# A mean nearest-neighbour distance target and a screen of crystals that contain silicon

Among 11 crystals that contain silicon, which one reaches a mean nearest-neighbour distance of 2.2425 Å, within 0.0300 Å? Candidates are calculated one by one with PBEsol in Quantum ESPRESSO. The mean atomic mass is already known for every candidate, as listed below.

\begin{tabular}{lr}
\hline
candidate & mean atomic mass (u) \\
\hline
Ti4Si3Ge (P2/m) & 43.5 \\
SiS2 (rutile) & 30.7 \\
NbIrSi (Pnma) & 104.4 \\
TiSiO4 (Cmmm) & 23.3 \\
Hf5AlSiC3 (R3m) & 98.4 \\
LaTaSi2O8 (I-4m2) & 42.0 \\
Co2Ni3Si10 (R-3m) & 38.3 \\
SiO2 (Pccn) & 20.0 \\
ZrTiSiGe (P2\_1/m) & 60.0 \\
Ti2Nb2PdSi3 (Pmmm) & 59.0 \\
ZrHfTiNbSi4 (Pm) & 65.4 \\
\hline
\end{tabular}

To pick the next candidate, it helps that earlier results for crystals that contain silicon show the mean nearest-neighbour distance mostly rising with the mean atomic mass: a higher mean atomic mass tends to mean a larger mean nearest-neighbour distance.

First up is Co2Ni3Si10, which gives 2.2823 Å.

Too high. Moving to a lower mean atomic mass, the next candidate is SiS2 at 30.7 u, giving 2.2356 Å.

With that, the search is over, since this crystal meets the target within tolerance.